Picking a crystal by its minimum optical phonon frequency from crystals of space group R3m

Which of these 13 crystals of space group R3m has a minimum optical phonon frequency of 75 cm⁻¹, within 5 cm⁻¹? We calculate the minimum optical phonon frequency for one candidate at a time, using PET-OMat-S in UPET 0.3.1.

Earlier calculations give us the bulk modulus of every candidate, listed here:

\begin{tabular}{lr}
\hline
candidate & bulk modulus (GPa) \\
\hline
SrTiNi2As2 & 82.14 \\
HfVSiC & 162.61 \\
Si4Ge4SnC & 70.63 \\
Al5Sb2As2P & 59.72 \\
TiSiC2 & 171.97 \\
Al2Ga3As2P3 & 71.03 \\
CdNiS2 & 65.56 \\
LiInTe2 & 20.40 \\
ZnGeN2 & 141.95 \\
GaIn4As3P2 & 53.24 \\
BaHfCCl & 67.17 \\
AlGa6As4N3 & 78.40 \\
Mg2Zn5CdS8 & 61.52 \\
\hline
\end{tabular}

Earlier results for crystals of space group R3m show that those with a higher bulk modulus mostly have a higher minimum optical phonon frequency. We use this to guide our choice. Our first candidate, Si4Ge4SnC, gives 40 cm⁻¹. That is too low, so next we try a crystal with a higher bulk modulus: SrTiNi2As2, whose bulk modulus is 82.14 GPa. It gives 72 cm⁻¹. That is the crystal we wanted. The search ends here.